For AlAs (zinc blende), the goal is a minimum direct gap of 2.608 eV, with a tolerance of 0.020 eV. The setting to vary is the shear strain between [110] and [001], and each run is a G0W0@PBE calculation in ABINIT 10.8.3. Before these calculations, the crystal structures were relaxed with PBEsol. The available runs cover 0, +2.25, +4.5 and +6.75 % and nothing in between.

A first run at 0 % returns 2.707 eV. An extreme setting was tried first, and the result was too high. The settings on the far side of it do not exist, so the search turns to +4.5 %. This run gives 2.444 eV. Treating the change between the last two runs as linear, we expect the target near +1.7 %. The run at +2.25 %, the nearest available, gives 2.596 eV. The value meets the target of 2.608 eV within the tolerance. The search is complete after three runs.